The question is: what biaxial strain in the (0001) plane brings the band gap of AlGa2As3 (P3m1) to 0.736 eV, to within 0.007 eV? The calculations use PBEsol in GPAW 26.7.0. The available settings are -2.25, -1.5, -0.75 and 0 %. Values between them cannot be run.

At 0 %, the first run gives 0.671 eV.

The result of the first run, made at the edge of the range of settings, was below the target. This leaves settings on one side only. Of these, -0.75 % is run next, with the result 0.733 eV. No further runs are needed, because this value is within the tolerance. In total, the search took two runs.